### Selection of crystals that contain tantalum by Young's modulus

Among 16 crystals that contain tantalum, one is sought whose Young's modulus equals 281 GPa, to within 10 GPa. Candidates are calculated one after another with PET-OMAD-S, using UPET.

For each candidate the mean nearest-neighbour distance is known from prior calculations, as set out below.

| candidate | structure | mean nearest-neighbour distance (Å) |
|---|---|---|
| Ta3SiC2 | P6_3/mmc | 2.268 |
| TaP | rock salt | 2.508 |
| TaNbSi2Ge2 | Cm | 2.681 |
| TaRh | P4/mmm | 2.766 |
| Ta4NbWC6 | P3m1 | 2.205 |
| ZrTa2N3 | P-62m | 2.141 |
| TaGaNi2 | Heusler | 2.557 |
| Ta2Mo | Fmmm | 2.712 |
| HfTaNbC3 | Imm2 | 2.231 |
| HfTa2Nb2C5 | Cm | 2.215 |
| BaTaS3 | P6_3/mmc | 2.656 |
| TaWMo3As5 | P3m1 | 2.546 |
| TaNb2VAs2P2 | Pmn2_1 | 2.470 |
| TaNbV2O10 | P1 | 1.776 |
| TiTaAg2 | P-6m2 | 2.801 |
| Ta5NbN3 | Cm | 2.136 |

Earlier results for crystals that contain tantalum show that those with a larger mean nearest-neighbour distance mostly have a lower Young's modulus, and this tendency guides the choice of candidates. The first calculation concerns TaNb2VAs2P2 and yields a Young's modulus of 238 GPa. Because this value is below the target, the next calculation concerns Ta3SiC2, whose mean nearest-neighbour distance is smaller, at 2.268 Å. It returns 283 GPa. This crystal thus satisfies the condition of the search, which ends here.